This search looks for the biaxial strain in the (001) plane that brings the volume per atom of Mg3ZnO4 (Cmmm) to 9.350 Å³, within 0.020 Å³, using MACE-MPA-0 in MACE 0.3.16. We can run at -3, -2, -1 and 0 %, nothing in between.

First run at 0 % gives 9.759 Å³. Stretching a crystal usually gives it more volume. With the current value too high, that points to -1 %, which gives 9.619 Å³. Following a straight line through the last two runs, about -2.9 % should hit the target. At -3 %, the nearest setting available, the result is 9.351 Å³. Close enough to 9.350 Å³, and the search stops here.

The runs, in the sequence they were carried out:

| strain (%) | volume per atom (Å³) |
|---|---|
| 0 | 9.759 |
| -1 | 9.619 |
| -3 | 9.351 |